## The volume per atom of crystals of space group I4/mmm that contain hydrogen: a targeted screening

Among 11 crystals of space group I4/mmm that contain hydrogen, we seek one whose volume per atom equals 84.4 Å³ within 2.0 Å³, evaluating the candidates one after another with PBE in the unnamed plane-wave code. The table below gives the known mean atomic mass of each candidate.

| candidate | mean atomic mass (u) |
|---|---|
| Be5H | 8 |
| Ti3H2 | 29 |
| K3H | 30 |
| ZrH5 | 16 |
| AlH7 | 4 |
| Mo3H | 72 |
| Al2H | 18 |
| RhH2 | 35 |
| Hf3H4 | 77 |
| Ba2H | 92 |
| Cs3H | 100 |

Earlier results for crystals of space group I4/mmm that contain hydrogen show that those with a higher mean atomic mass mostly have a larger volume per atom, and this guided the choice of candidates. Starting with RhH2, the calculated volume per atom is 6.7 Å³. The result is below the target, so Cs3H, with a higher mean atomic mass of 100 u, is calculated next and gives 83.5 Å³. This is the crystal that was sought, and the search ends here.